Finding the biaxial strain in the (001) plane that gives FeAg2SnS4 (Fmm2) a chosen in-plane stress

The question is which biaxial strain in the (001) plane brings the in-plane stress of FeAg2SnS4 (Fmm2) to 0.91 GPa, within 0.10 GPa. Calculations with PBEsol in VASP answer it. The available settings are -2, -1, +1 and +2 %. No others can be run.

The first run, at −1 %, gives −0.60 GPa. So far the result is too low. Since more stretching needs more tensile stress, the next setting is +1 %. It gave 0.58 GPa. A straight line through the last two results points to roughly +1.6 %. The next run uses +2 %, the nearest setting. It yields 1.12 GPa. The search finds no suitable setting. +1 % and +2 % are adjacent, and 0.91 GPa lies between their results. Both miss the tolerance. The best of the two is +2 %, at 1.12 GPa. A linear estimate places the target at about +1.6 %.